Search among crystals of four elements for a target mean nearest-neighbour distance

The question was which of 12 crystals of four elements has a mean nearest-neighbour distance of 2.101 Å, within 0.030 Å. We calculated the mean nearest-neighbour distance for one candidate at a time with PET-OMat-S in UPET 0.3.1. Each candidate's mean atomic mass was available before the search:

| candidate | structure | mean atomic mass (u) |
|---|---|---|
| TiAlWMo | F-43m | 88.66 |
| SrNiCO2 | P4/mmm | 38.06 |
| Al4CSN2 | I-42m | 22.50 |
| HfTiCu2Ge2 | I4mm | 83.12 |
| Cd3HgSe2S2 | Pmm2 | 94.99 |
| Zr2NbMoB8 | Pmmm | 38.15 |
| MnWSeS | P3m1 | 87.45 |
| AlGaBiAs | I2_12_12_1 | 95.15 |
| Ta3Si4Ge2C5 | Cm | 61.46 |
| LuScGa6N8 | C2/m | 46.89 |
| Zn4CdSe4S | Imm2 | 72.19 |
| Cs2MnCoI6 | P-3m1 | 114.11 |

For crystals of four elements, earlier results indicated that the mean nearest-neighbour distance is mostly larger where the mean atomic mass is higher. The choice was guided by this.

A first calculation for Cd3HgSe2S2 gave 2.613 Å. Since the result was too high, we chose LuScGa6N8, with a lower mean atomic mass (46.89 u). Its result was 2.088 Å. So this was the crystal in question, found after two runs.